**Which of the films with (11-20) faces that contain sulfur has the ionisation energy we want**

Among 10 films with (11-20) faces that contain sulfur, we want the one that reaches an ionisation energy of 6.275 eV, within 0.060 eV. We compute the ionisation energy with PBEsol in VASP, one crystal after another.

Earlier calculations already give the mean nearest-neighbour distance of each candidate, so we list them here.

\begin{tabular}{lrrr}
\hline
candidate & crystal structure & film & mean nearest-neighbour distance (Å) \\
\hline
ScInS2(11-20) & – & 7 Å, S at the surface & 2.5113 \\
Pb2SeS(11-20) & R-3m & 4.3 Å & 2.7272 \\
CdS(11-20) & wurtzite & 8.2 Å & 2.4700 \\
KGdS2(11-20) & R-3m & 8.1 Å & 2.7538 \\
Zn3Te2S(11-20) & P3m1 & 6.2 Å & 2.4332 \\
ZnS(11-20) & wurtzite & 3.8 Å & 2.2378 \\
MgPbSeS(11-20) & P-6m2 & 9.9 Å & 2.6671 \\
ZnCdSeS(11-20) & R3m & 6.1 Å & 2.3567 \\
Mg4TeSeS2(11-20) & P3m1 & 8.4 Å & 2.4554 \\
Mg5SeS4(11-20) & R3m & 8.1 Å & 2.4005 \\
\hline
\end{tabular}

Among films with (11-20) faces that contain sulfur, a larger mean nearest-neighbour distance mostly goes with a lower ionisation energy, judging by earlier results. That guides our choice here. Our first calculation, for Pb2SeS(11-20), gives an ionisation energy of 4.826 eV. Since we're below the target, we try ZnCdSeS(11-20), with its smaller mean nearest-neighbour distance of 2.3567 Å. It gives 5.788 eV. That is too low, so we pick a crystal with a smaller mean nearest-neighbour distance: ZnS(11-20), at 2.2378 Å, which gives 6.298 eV. That matches what we want, so this crystal is our answer.